**Selecting from crystals that contain copper by product of resistivity and mean free path**

Which of 15 crystals that contain copper has a product of resistivity and mean free path of 11.28 ×10⁻¹⁶ Ω m², within 0.20 ×10⁻¹⁶ Ω m²? The product of resistivity and mean free path is calculated for one candidate at a time with PBE in VASP.

Values of the volume per atom are already available for all candidates from earlier calculations and are summarized in the following table.

| candidate | volume per atom (Å³) |
|---|---|
| CoCu3 (Fm-3m) | 11.80 |
| CoCu (P3m1) | 11.43 |
| Al2Cu2Ag (R3m) | 14.70 |
| GaCu (P3m1) | 14.65 |
| Co2CuRu (P-6m2) | 12.01 |
| CoCu2Pt (Cmmm) | 12.92 |
| Al2CuAg (Imm2) | 15.37 |
| Ti2Cu2Ag (R3m) | 15.32 |
| AlNiCu2 (F-43m) | 12.11 |
| AlCu (P4/nmm) | 13.90 |
| NiCuIr2 (P-6m2) | 13.32 |
| Al4CuIr (I422) | 15.41 |
| CuIr (WC type) | 13.56 |
| CoNiCu2 (Cmmm) | 11.44 |
| Al2Cu2Pt (R3m) | 14.19 |

Earlier results for crystals that contain copper show that those with a larger volume per atom mostly have a larger product of resistivity and mean free path. This tendency guides the choice among the candidates. The search begins with CoCu. Its product of resistivity and mean free path is 8.16 ×10⁻¹⁶ Ω m². With the result below the target, we continue with Al2Cu2Pt, whose volume per atom is larger at 14.19 Å³. It gives 9.97 ×10⁻¹⁶ Ω m². This is too low, so a crystal with a larger volume per atom comes next: Ti2Cu2Ag, whose volume per atom is 15.32 Å³. It gives 9.20 ×10⁻¹⁶ Ω m². The result for Ti2Cu2Ag moved away from the target, against the rule of thumb, so the volume per atom is not all that counts. The search continues. With the result below the target, we continue with Al4CuIr, whose volume per atom is larger at 15.41 Å³. It gives 11.27 ×10⁻¹⁶ Ω m². The search thus ends with this crystal, which meets the target within the tolerance.